# Adjusting biaxial strain in the (001) plane to obtain a given in-plane stress for RuGe (P2_13)

The aim is to find, by calculation with PBEsol in GPAW 26.7.0, the biaxial strain in the (001) plane for which the in-plane stress of RuGe (P2_13) equals 7.00 GPa within 0.70 GPa. Calculations are available at -3, -1.5, +1.5 and +3 % and at no other settings.

The search opens with a run at +1.5 %, which gives 3.52 GPa. With the current result too low, the next step follows from the fact that more stretching needs more tensile stress. That step is +3 %, and its value is 6.52 GPa. With this result inside the tolerance, the search stops here, having taken two runs.